Among 10 crystals of space group P3m1 that contain molybdenum, we look for a density of states near the Fermi level of 0.744 states/eV per atom within 0.020 states/eV per atom, running PBEsol calculations in FLEUR for one candidate at a time. Before these calculations, r2SCAN relaxes all crystal structures. For every candidate, the mean atomic mass is known in advance. The table lists it.

```
candidate,mean atomic mass (u)
TaWMo2C4,75.59
MoSi2C3,31.36
Al4Ir2Ru2Mo,87.83
Ru3Mo2,99.02
VMoN2,43.73
W4MoAs4C,114.30
TiMo3CN3,48.72
TiTaMoC3,60.13
CoNi2Mo2Si4,53.40
NbMo3CN3,54.35
```

Among crystals of space group P3m1 that contain molybdenum, a higher mean atomic mass mostly goes with a higher density of states near the Fermi level, according to earlier results. The search uses this to pick candidates.

We start with TiMo3CN3, which gives 0.317 states/eV per atom.

The result is too low, so we move to a crystal with a higher mean atomic mass: Ru3Mo2, with 99.02 u. It gives 0.925 states/eV per atom.

The linear estimate through the last two points is a mean atomic mass of 84.05 u. The nearest candidate still open is Al4Ir2Ru2Mo, with 87.83 u. The result is 0.737 states/eV per atom.

With this result the crystal matches 0.744 states/eV per atom, and the search stops after three runs.